The question was which of 12 crystals that contain calcium had a maximum zone-centre phonon frequency without LO shift of 541.42 cm⁻¹, within 20.00 cm⁻¹. We calculated the maximum zone-centre phonon frequency without LO shift one candidate at a time, with MACE-MPA-0 in MACE.

Earlier calculations had already given us the mean nearest-neighbour distance of all the candidates. They are listed here.

| candidate | mean nearest-neighbour distance (Å) |
|---|---|
| CaPbO2 (P-6m2) | 2.494 |
| SrCaTi2O6 (I-42m) | 2.085 |
| CaTiCd4Sb4 (P2/m) | 2.938 |
| CaLa2SiO6 (R-3) | 1.982 |
| CaLiMg2 (P4/mmm) | 3.127 |
| CaTaFe4 (F-43m) | 2.625 |
| SrCaO2 (P-3m1) | 2.509 |
| Ca4Te3Se (P-4m2) | 2.992 |
| Ca4As2Se (P-6m2) | 2.822 |
| BaSrCa2Sb2O (I4mm) | 2.839 |
| BaCaSn2O6 (Imm2) | 2.175 |
| SrCaO2 (Pnma) | 2.376 |

We relied on a trend from earlier results for crystals that contain calcium: a larger mean nearest-neighbour distance mostly came with a lower maximum zone-centre phonon frequency without LO shift. The first candidate was CaLa2SiO6, and its maximum zone-centre phonon frequency without LO shift came out as 677.12 cm⁻¹. That was too high, so the next crystal had a larger mean nearest-neighbour distance. It was BaCaSn2O6, with 2.175 Å, and it gave 690.29 cm⁻¹. For BaCaSn2O6 the value went the wrong way, which showed that mean nearest-neighbour distance did not tell the whole story. The search continued. To bring the value down, the next pick had a larger mean nearest-neighbour distance. It was CaPbO2, whose mean nearest-neighbour distance was 2.494 Å, and the result was 411.95 cm⁻¹. The linear estimate from the last two results gave a mean nearest-neighbour distance of about 2.346 Å for the target. Nearest among the rest was SrCaO2 (Pnma), at 2.376 Å, with a result of 540.47 cm⁻¹. That matched 541.42 cm⁻¹, which made this the crystal we had been after.